We look for the biaxial strain in the (001) plane at which the volume per atom of NaSmS2 (P4/mmm) reaches 23.030 Å³ within 0.050 Å³, and answer this with PET-OMat-S calculations in UPET 0.3.1. The available settings are -2.4, -1.6, -0.8 and 0 %, and no others.

The search begins at -2.4 %, where the result is 22.066 Å³. The value so far is too low. Since stretching a crystal usually gives it more volume, the next run moves to -1.6 %, which gives 22.395 Å³. A linear estimate from the last two runs places the target near -0.06 %. We run at 0 %, the closest setting available, and obtain 23.064 Å³. The value falls within the tolerance, and the search concludes here.